Which of 11 crystals that contain gallium has a net spin moment per atom of 4.86 μB, within 0.10 μB? We calculate the net spin moment per atom with PBE+U in VASP, one candidate at a time. The table lists the volume per atom of every candidate, taken from earlier calculations.

| candidate | structure | volume per atom (Å³) |
|---|---|---|
| Ga3CoO6 | R3 | 9.8 |
| GdGaIn5Pt3 | Pmmn | 21.7 |
| RbGaCoF6 | Imma | 15.7 |
| Eu3GaCo3 | Cmcm | 21.9 |
| Gd8Ga3Co | P6_3mc | 26.4 |
| GaNi2BiO5 | Cmcm | 13.2 |
| Mn2Ga4O9 | Pbam | 13.5 |
| BaV2Ga2O7 | P1 | 17.5 |
| Mg2GaFeO5 | Ima2 | 10.8 |
| Gd3Zn6Ga2 | I4mm | 19.5 |
| GaTl2FeF7 | Imma | 16.5 |

The choice follows a trend seen in earlier results for crystals that contain gallium. Those with a larger volume per atom mostly have a larger net spin moment per atom.

1. The first candidate is Eu3GaCo3. It gives 2.74 μB.
2. Since the value lies below the target, we move to a larger volume per atom and take Gd8Ga3Co, at 26.4 Å³. It yields 4.83 μB.

The result lies within the tolerance of the target, which makes this the crystal we seek.